At which strain along [001] under uniaxial stress does BaSrHfTiO6 (Cm) have a density of 6.672 g/cm³? A deviation of up to 0.006 g/cm³ is accepted. The search uses PBE calculations run in VASP. Runs are possible only at the following settings: -2, -1, 0, +1 and +2 %.

The first setting is +1 %. It yields 6.705 g/cm³. The last result was too high. It follows from physics that stretching a crystal usually lowers its density. The search accordingly proceeds to +2 %. The run gives 6.671 g/cm³.

The tolerance is met. The search concludes with two runs in total. An exact 6.672 g/cm³ would follow at roughly +1.97 %, by interpolation between runs.